### Locating a given density of states near the Fermi level among crystals that contain selenium

Out of 9 crystals that contain selenium, the search looks for one with a density of states near the Fermi level of 0.143 states/eV per atom ± 0.020 states/eV per atom. Each candidate is calculated in turn with MS2 in GPAW 26.7.0. Before the present calculations, each structure was relaxed with PBEsol. For every candidate, the mean atomic mass is available in advance, as shown here.

| candidate | mean atomic mass (u) |
|---|---|
| InCuSeS (P3m1) | 72 |
| TeSe (P4/mmm) | 103 |
| NiSe (wurtzite) | 69 |
| BeSnSe2 (R-3m) | 71 |
| CuSe (wurtzite) | 71 |
| CrSe (NiAs type) | 65 |
| HfVSe4 (Cmmm) | 91 |
| ZnSnSe2 (R-3m) | 86 |
| HfTiSe4 (Cmmm) | 90 |

For crystals that contain selenium, earlier results indicate that mean atomic mass and density of states near the Fermi level mostly move in opposite directions. Candidates with a higher mean atomic mass are therefore expected to have a lower density of states near the Fermi level.

1. For CrSe, the first crystal calculated, the density of states near the Fermi level is 0.565 states/eV per atom.
2. To bring the result down, a crystal with a higher mean atomic mass is chosen, namely ZnSnSe2 at 86 u, and it yields 0.133 states/eV per atom.

The search therefore ends with this crystal, having required two runs in total.